We search among 10 crystals of four elements for a crystal with a mean nearest-neighbour distance of 2.508 Å, within 0.030 Å. We calculate the mean nearest-neighbour distance for one candidate at a time with PBEsol in VASP.

We list the known mean atomic mass of the candidates below.

```
candidate	structure	mean atomic mass (u)
Rb6CuAuO2	P-6m2	81
LaNi2SiGe	Fmm2	71
MgAg2SnS4	I-4	61
ZrNb4AlN6	P3m1	48
TiNi5Si2B	Amm2	45
CaSn2PbSe6	P4/mmm	96
Al3CuAs2S2	P-4m2	45
Ti2TaAl3Co6	Pmm2	59
MgTi4MnO8	F-43m	28
ScGaBN3	P-3m1	28
```

In earlier results for crystals of four elements, crystals with a higher mean atomic mass mostly show a larger mean nearest-neighbour distance. The search relies on this trend. The search begins with CaSn2PbSe6, which yields 2.816 Å. Since the result is too high, the next candidate has a lower mean atomic mass. LaNi2SiGe (71 u) gives 2.489 Å. The crystal thus meets the target of 2.508 Å, and no further candidate is needed.